For Pt2Se3S (Cm), we seek the biaxial strain in the (100) plane giving a mean nearest-neighbour distance of 2.461 Å, with a tolerance of 0.001 Å, from PBE+D3(BJ) calculations carried out in GPAW. Calculations are available only at -1.6, -0.8, 0, +0.8 and +1.6 %.

A first run at -1.6 % returns 2.456 Å. The value so far is too low. Since stretching a crystal usually moves its atoms apart, the next run used 0 %, which gave 2.469 Å. From the last two runs, a linear estimate puts the target at about -0.98 %. The closest available setting is -0.8 %, which gives 2.463 Å. Neither -1.6 % nor -0.8 % reaches 2.461 Å within the tolerance, although the two neighbouring settings bracket it. A linear fit through both results gives about -1.03 %. The best available setting is -0.8 %, with 2.463 Å.